## Adjustment of the pressure to reach a chosen mean nearest-neighbour distance for AlRu (CsCl type)

Target: a mean nearest-neighbour distance of 2.588 Å for AlRu (CsCl type), within 0.002 Å. The setting varied is pressure, and each run is carried out with PBE in Quantum ESPRESSO. Runs are possible at 0, 3, 6 and 12 GPa and at no other setting.

Starting at 0 GPa gives a value of 2.601 Å.
At this point the result is too high. It is known that pressure usually brings the atoms closer together, so the search moves to 3 GPa, obtaining 2.588 Å.
This meets the target of 2.588 Å within the tolerance, which concludes the search.